# Setting the biaxial strain in the (001) plane so that Ta2WMoS8 (Cm) has the required volume per atom

Which biaxial strain in the (001) plane gives Ta2WMoS8 (Cm) a volume per atom of 18.90 Å³, within 0.03 Å³? Runs with r2SCAN+D3(BJ) in the unnamed plane-wave code settle this. Calculations can only be run at the following settings: 0, +0.8, +1.6 and +2.4 %.

Starting at +1.6 %, the calculation gives 19.13 Å³.

At present the value is too high. It is known that stretching a crystal usually gives it more volume, so the search moves to 0 %. This gives 18.68 Å³.

Linearly, the target would lie at about +0.78 %. The closest setting available is +0.8 %. It gives 18.91 Å³.

This falls within the tolerance, which ends the search.